Selection by work function within films that contain antimony

Among 8 films that contain antimony, a crystal is sought whose work function lies within 0.02 eV of 4.35 eV. The work function is obtained candidate by candidate from LDA calculations in VASP. Earlier calculations give the following values of the mean nearest-neighbour distance for the candidates.

```json
[
  {"candidate": "Sb4Te5Se(110)", "crystal structure": "C2/m", "film": "10.7 Å", "mean nearest-neighbour distance (Å)": 2.88},
  {"candidate": "B3SbAs2(100)", "crystal structure": "Imm2", "film": "5.2 Å", "mean nearest-neighbour distance (Å)": 2.06},
  {"candidate": "SbAs(11-20)", "crystal structure": "R3m", "film": "4.0 Å", "mean nearest-neighbour distance (Å)": 2.68},
  {"candidate": "CoAgSb2(10-10)", "crystal structure": "P-3m1", "film": "7.0 Å", "mean nearest-neighbour distance (Å)": 2.53},
  {"candidate": "GdSb(001)", "crystal structure": "rock salt", "film": "12.2 Å", "mean nearest-neighbour distance (Å)": 3.03},
  {"candidate": "In3SbAs2(010)", "crystal structure": "–", "film": "9 Å, As at the surface", "mean nearest-neighbour distance (Å)": 2.83},
  {"candidate": "MnNi2Sb(110)", "crystal structure": "Heusler", "film": "6.2 Å", "mean nearest-neighbour distance (Å)": 2.49},
  {"candidate": "CoOsSb4(110)", "crystal structure": "P2/m", "film": "11.3 Å", "mean nearest-neighbour distance (Å)": 2.48}
]
```

Within films that contain antimony, earlier results suggest that the work function is mostly smaller where the mean nearest-neighbour distance is larger. The candidates are chosen with this in mind.

The search started from MnNi2Sb(110), for which the calculated work function is 4.79 eV.

Since the value exceeds the target, the next candidate was chosen with a larger mean nearest-neighbour distance. This is Sb4Te5Se(110), at 2.88 Å, and the result was 5.03 eV.

The result for Sb4Te5Se(110) moved away from the target, contrary to the rule of thumb, which indicates that mean nearest-neighbour distance is not the only factor. The search continues. As the value is too high, the search moved to a larger mean nearest-neighbour distance, taking GdSb(001) (3.03 Å). The outcome was 4.34 eV.

This crystal meets the requirement, and the search is accordingly closed.